At which thickness of a film with (100) faces does the density of states near the Fermi level of Si2GeC (P-4m2) come to 0.20 states/eV per atom, within 0.01 states/eV per atom? This is answered with PBEsol in GPAW 26.7.0. The calculations cover only the settings 5.2, 8.7, 12.2 and 15.6 Å.

The search starts at 5.2 Å. This gives 0.38 states/eV per atom. Too high a result at the end of the range leaves only one direction open. The first run gave such a result. The next run therefore uses 12.2 Å. It yields 0.13 states/eV per atom.

Since the target lies between the values at 5.2 Å and 12.2 Å, the next run is at 8.7 Å. This gives 0.20 states/eV per atom. That is within the tolerance, so no further run is needed.